## Data on Zr5HfN6 (P2/m): biaxial strain in the (001) plane and the resulting density

At which biaxial strain in the (001) plane does the density of Zr5HfN6 (P2/m) come to 8.26 g/cm³, within 0.02 g/cm³? Calculations with PBEsol in the unnamed plane-wave code are used to answer this. Calculations are available only at the following settings: -1.2, 0, +1.2 and +2.4 %.

The search begins at +1.2 %, which gives 8.36 g/cm³. The next run uses +2.4 % and gives 8.25 g/cm³. This choice follows from the value so far being too high, since stretching a crystal usually lowers its density. The result agrees with the target of 8.26 g/cm³ within the tolerance, so the search stops here. An interpolation between the runs places exactly 8.26 g/cm³ at about +2.29 %.